## Selection by effective hole mass from crystals of two elements

The search covers 10 crystals of two elements. Effective hole mass is calculated successively with rev-vdW-DF2 in VASP 6.6.1 until a value within 0.100 mₑ of 0.790 mₑ is found. Values of the minimum direct gap, known from earlier calculations, are:

```
candidate  structure  minimum direct gap (eV)
SbI3             R-3                      2.0
ClF3          Cmc2_1                      2.7
BiCl            C2/m                      0.5
MoO3            Pnma                      2.6
BP          P6_3/mmc                      0.8
GaS             R-3m                      1.4
BeCl2           Ibam                      6.6
As2S3           Pnma                      1.2
PtS2          P6_3mc                      1.0
HgTe          P3_221                      0.6
```

Among crystals of two elements, a larger minimum direct gap has mostly gone with a larger effective hole mass in earlier results, and the search uses this.

First calculated: MoO3, with an effective hole mass of 1.665 mₑ. Above target. A candidate with a smaller minimum direct gap is taken: As2S3, minimum direct gap = 1.2 eV, giving 0.786 mₑ. The result matches 0.790 mₑ, so this crystal is the one sought. The search ends after two runs.